Below, 12 crystals of space group Pmmm that contain tin are examined one at a time until one has a bulk modulus within 3.0 GPa of 35.2 GPa. Each bulk modulus is calculated with PET-OMat-S in UPET.

We already have the mean nearest-neighbour distance of every candidate from earlier calculations. These values are:

```
candidate    mean nearest-neighbour distance (Å)
Ge2Sn2TeSe3                                 2.95
CdSnS2                                      2.79
Ti2HgSn                                     2.98
V2GeSn                                      2.66
MgSnS2                                      2.69
Mn2HgSn                                     2.89
CaLaSn5Pb                                   3.36
SnPb3TeSe2S                                 3.05
CuAgAuSn                                    2.91
CuAgPdSn                                    2.79
CuAuPd4Sn2                                  2.81
Ca3Y3Sn2                                    3.43
```

Among crystals of space group Pmmm that contain tin, a larger mean nearest-neighbour distance has mostly gone with a lower bulk modulus in earlier results. We use this to pick the next candidate.

1. Starting with Ge2Sn2TeSe3, we obtain 47.7 GPa.
2. The result lies above the target, so the search moves to a larger mean nearest-neighbour distance. SnPb3TeSe2S, at 3.05 Å, gives 45.9 GPa.
3. The value is too high, which points to a larger mean nearest-neighbour distance. The next choice, CaLaSn5Pb at 3.36 Å, yields 46.5 GPa.
4. The rule of thumb fails for CaLaSn5Pb, whose result lies further from the target. So the mean nearest-neighbour distance is not the only thing that counts. We continue the search. Since the result exceeds the target, the next choice is Ca3Y3Sn2, whose mean nearest-neighbour distance of 3.43 Å is larger. It yields 37.3 GPa.

So this is the crystal that was looked for, and no further candidates need to be checked.